This search asks which pressure gives CdTe (zinc blende) a volume per atom of 31.614 Å³, to within 0.100 Å³. Each step is a PBEsol calculation in VASP. Only the settings 0, 1, 2 and 4 GPa are available for calculation.

Starting at 1 GPa, we get 33.452 Å³. So far the result is too high, and physics points the way: pressure lowers the volume per atom. The search therefore tries 4 GPa and obtains 31.601 Å³. This result lies close enough to the target of 31.614 Å³, and the search ends after two runs. An interpolation between the runs places exactly 31.614 Å³ near 3.98 GPa.